I search for the number of layers at which the band gap of MoS2 (R3m) comes to 1.70 eV, accepting a deviation of 0.04 eV. Each run is an LDA calculation in Quantum ESPRESSO. The geometries come from a prior relaxation with r2SCAN+D3(BJ). For the calculations, I am limited to 1, 2, 3 and 4 layers.

At 3 layers I obtain 0.98 eV. The value is below the target. To learn which direction raises it, I run a second point at 4 layers and get 0.89 eV. This took the result further from the target. I go to 2 layers on the other side and obtain 1.14 eV. The direction was right, the step too small, so I try 1 layer further on, which gives 1.68 eV. That is close enough to the target of 1.70 eV, and I stop.

Here is the full list of runs, kept in the order I ran them.

| layers | band gap (eV) |
|---|---|
| 3 | 0.98 |
| 4 | 0.89 |
| 2 | 1.14 |
| 1 | 1.68 |